**Which of the crystals that contain silver has the wanted elastic constant C12**

Which of 12 crystals that contain silver has an elastic constant C12 of 143.0 GPa, within 5.0 GPa? To find out, I calculated the elastic constant C12 with PET-OMat-S in UPET 0.3.1 for one candidate after another.

Each candidate's formation energy is known from earlier calculations and is given in the following table.

```
candidate,structure,formation energy (eV/atom)
InNi2Ag,Heusler,0.01
InAgAu2Sb,P3m1,-0.07
AgRu3,I4/mmm,0.55
Hf2AgSb3,P-4m2,-0.31
AgPtW6,Pm-3,0.29
AgPd2Sn,P-6m2,-0.20
NiAgRh2,I4/mmm,0.27
Al3NiAg,P3m1,-0.31
YAg3B,Pm-3m,0.11
TaCo2Ag,Heusler,0.11
Cu7Ag2Pt3,P-4m2,-0.07
AgAuI2,R3m,-0.21
```

I chose candidates using a trend from earlier results for crystals that contain silver. Within this group, a higher formation energy is mostly accompanied by a higher elastic constant C12. The first candidate was AgPd2Sn. Its elastic constant C12 came out as 103.8 GPa. To bring the value up, I turned to a crystal with a higher formation energy. That was InNi2Ag, at 0.01 eV/atom, which gave 133.0 GPa. Since the result was too low, the next candidate needed a higher formation energy. I chose YAg3B, with 0.11 eV/atom, and got 53.9 GPa. With YAg3B the value moved away from the target, which the rule of thumb did not predict. The formation energy is not the whole story, and I continued. Since the result was too low, the next candidate needed a higher formation energy. I chose AgRu3, with 0.55 eV/atom, and got 209.2 GPa. Following a straight line through the last two results leads to a formation energy of about 0.36 eV/atom. I ran AgPtW6, the nearest remaining candidate at 0.29 eV/atom, and obtained 145.2 GPa. With this result within the tolerance, the search is over after five runs, and this is the crystal I was after.